At which biaxial strain in the (001) plane does the maximum zone-centre phonon frequency without LO shift of GaSb (zinc blende) come to 219.42 cm⁻¹, within 0.70 cm⁻¹? We determine this with PBEsol in GPAW 26.7.0. The available settings are -2, -1, 0, +1 and +2 %, and no others.

A first calculation at 0 % gives 222.96 cm⁻¹. The value is too high. With only one run we cannot tell the direction, so we try -2 % as well and obtain 231.09 cm⁻¹.

A straight line through the two latest results crosses the target near +0.9 %. We therefore calculate at +1 %, the nearest setting, and get 219.82 cm⁻¹. This is close enough to the target of 219.42 cm⁻¹, which ends the search after three runs.